Target: a formation energy of -1.62 eV/atom, within 0.10 eV/atom. Candidates: 13 crystals that contain zirconium. I calculate them one by one with r2SCAN, in the unnamed plane-wave code.

I start from the mean nearest-neighbour distances calculated earlier for each candidate.

```
candidate            mean nearest-neighbour distance (Å)
Zr2Nb4C3 (C2/m)                                    2.210
Zr4O (Pm-3m)                                       2.463
Zr2GeSnO8 (I-42m)                                  1.946
Zr4AlSiN2 (P-6m2)                                  2.426
BaSrZrSnO6 (P4/nmm)                                2.221
Zr3TiO8 (I-42m)                                    1.981
BaSrZrHfO6 (F-43m)                                 2.249
Zr3HfO8 (C222)                                     2.067
Zr2NbO6 (P-3m1)                                    2.172
ZrVSi2 (Pmmm)                                      2.646
BaSrZrTiO6 (P4/nmm)                                2.151
ZrO2 (P2_1/c)                                      2.087
ZrHfIn3Au3 (Fmm2)                                  3.001
```

For crystals that contain zirconium, I know from earlier results that the formation energy is mostly higher when the mean nearest-neighbour distance is larger. I pick candidates accordingly. ZrVSi2 comes first. It gives -0.33 eV/atom. The result is above the target, so the next pick has a smaller mean nearest-neighbour distance. That is Zr4AlSiN2, with 2.426 Å, and it gives -1.23 eV/atom. A linear estimate gives a mean nearest-neighbour distance of about 2.331 Å. Among the remaining candidates, BaSrZrHfO6 is closest with 2.249 Å. It gives -3.60 eV/atom. I made three runs in total and found nothing. Judging by those results and the search rule, the wanted mean nearest-neighbour distance lies between 2.249 Å and 2.426 Å. I have no untried candidate there. The closest I got was -1.23 eV/atom, for Zr4AlSiN2.